The aim was to find which of 12 films with (001) faces had an ionisation energy of 7.05 eV, within 0.10 eV. The ionisation energy was calculated for one candidate at a time with PBE in CP2K 2026.2. Earlier calculations had already given the band gap for every candidate. These values are shown in the table.

| candidate | crystal structure | film | band gap (eV) |
|---|---|---|---|
| SiO2(001) | P4_12_12 | 10.7 Å | 3.563 |
| BiVO4(001) | I4_1/a | 5.9 Å | 2.588 |
| TiO2(001) | Pbcn | 4.9 Å | 2.471 |
| Hg(001) | bcc | 9.4 Å | 0.803 |
| PtSnSe(001) | P2_13 | 12.7 Å | 0.424 |
| Si5S2O8(001) | – | 9 Å, S at the surface | 3.341 |
| Al2Ge2O7(001) | C2/c | 13.7 Å | 3.176 |
| CaWO4(001) | I4_1/a | 11.5 Å | 4.087 |
| ZnO(001) | rock salt | 12.8 Å | 0.622 |
| NbInO4(001) | P2/c | 5.2 Å | 2.484 |
| SiGe(001) | C2/m | 10.2 Å, H-capped | 1.225 |
| SrCaGe(001) | Pnma | 9.2 Å | 0.148 |

The search drew on earlier results for films with (001) faces, in which a larger band gap mostly coincided with a higher ionisation energy.

The first candidate was SiO2(001), with a calculated ionisation energy of 8.17 eV.

Above target, so the search moved to a smaller band gap: BiVO4(001) (2.588 eV) gave 7.36 eV.

A straight line through the two latest results set the target near a band gap of 2.215 eV, so TiO2(001), at 2.471 eV, was calculated next. It gave 6.99 eV.

After three runs, TiO2(001) gave 6.99 eV, meeting the target of 7.05 eV.